# Finding the right band gap among crystals that contain gallium

To find which of 9 crystals that contain gallium reached a band gap of 1.0 eV, within 0.1 eV, candidates were calculated singly with PBEsol in VASP. The table gives the mean atomic mass of each candidate, known in advance.

\begin{tabular}{lrr}
\hline
candidate & structure & mean atomic mass (u) \\
\hline
Y2GaBSb4 & Pm & 93.2 \\
GaCdBiTe & R3m & 129.7 \\
Ga2InBP4 & Pm & 48.6 \\
ScGaInN3 & Pm & 45.3 \\
ScAl2GaN4 & R-3m & 28.1 \\
Al2GaIn3P6 & P3m1 & 54.5 \\
LuGaO3 & R-3c & 58.5 \\
Al2Ga3Bi2N3 & R3m & 72.3 \\
Mg2Zn4GaIn3O12 & Pm & 41.7 \\
\hline
\end{tabular}

Among crystals that contain gallium, a higher mean atomic mass had mostly gone together with a smaller band gap in earlier results. The search made use of this. First came GaCdBiTe, and its band gap turned out to be 0.0 eV. Since the value was below the target, Y2GaBSb4 was tried next, with a lower mean atomic mass of 93.2 u. The result was 0.0 eV. The result fell short, so a crystal with a lower mean atomic mass came next. Al2Ga3Bi2N3, at 72.3 u, gave 0.0 eV. The value was too low, pointing to a lower mean atomic mass. The next candidate, ScGaInN3 with 45.3 u, gave 1.0 eV. The match was close enough to 1.0 eV, and the search among the crystals ended with this one.